At which strain along a shortest lattice vector under uniaxial stress does the mean nearest-neighbour distance of MgSnS2 (single layer) reach 2.479 Å, within 0.001 Å? Calculations with r2SCAN in GPAW answer this. The available settings are limited to 0, +1, +2 and +4 %.

At 0 %, the first result is 2.484 Å.
The starting setting lay at the limit of the range, and its value exceeded the target. All remaining candidates lay on one side of it. +1 % was tried next and gave 2.479 Å.
This lies within the tolerance of the target, so the search ends.